Selecting from crystals of space group P4/mmm a crystal of given maximum zone-centre phonon frequency without LO shift

This section follows a search among 12 crystals of space group P4/mmm for a maximum zone-centre phonon frequency without LO shift of 151.16 cm⁻¹, within 9.00 cm⁻¹, in which the candidates are calculated one at a time with HSE06 in the unnamed code.

The volume per atom of each candidate is already known from earlier calculations and is listed in the following table.

```
candidate  volume per atom (Å³)
Nb5Mo3                   16.744
Al2Ni3Cu                 11.520
In2Rh                    21.016
InPd2Sn                  18.614
Al4CoNi3                 11.842
Al3Rh2Ru                 13.084
Y3Zn2Cu                  22.524
InMo3                    16.871
CdSnS2                   22.290
Al2CuRh3                 13.000
HfTi2NbN4                10.307
CoAuSn4                  21.957
```

Earlier results for crystals of space group P4/mmm show that those with a larger volume per atom mostly have a lower maximum zone-centre phonon frequency without LO shift. This guides the choice among the candidates. A first calculation, for Al3Rh2Ru, gives 404.70 cm⁻¹. Since the result exceeds the target, we turn to a larger volume per atom and take In2Rh, with 21.016 Å³, which gives 208.76 cm⁻¹. This is too high, so a crystal with a larger volume per atom comes next: Y3Zn2Cu, whose volume per atom is 22.524 Å³. It gives 154.09 cm⁻¹. The value lies within the tolerance, so this is the crystal the search was meant to find.